Which share of Sc replaced by Mg gives Sc (hcp) a density of states near the Fermi level of 1.251 states/eV per atom, within 0.060 states/eV per atom? Calculations with PBEsol, carried out in VASP, settle this. Runs can be carried out at 0, 25, 50, 75 and 100 %, and at no other setting.

The first setting tried is 0 %. It gives 1.699 states/eV per atom.

The first run used an extreme setting, and its value was too high. Only settings on one side therefore remain. The next run uses 25 %. It gives 1.553 states/eV per atom.

A straight line through the last two runs reaches the target at about 77 %. The nearest available setting is 75 %, which gives 0.907 states/eV per atom.

A linear estimate from the last two results points to about 48 %. The closest setting that can be used is 50 %. It yields 1.290 states/eV per atom.

The result lies within the tolerance. The setting 50 % gives 1.290 states/eV per atom, which meets the target of 1.251 states/eV per atom. In all, four runs were needed.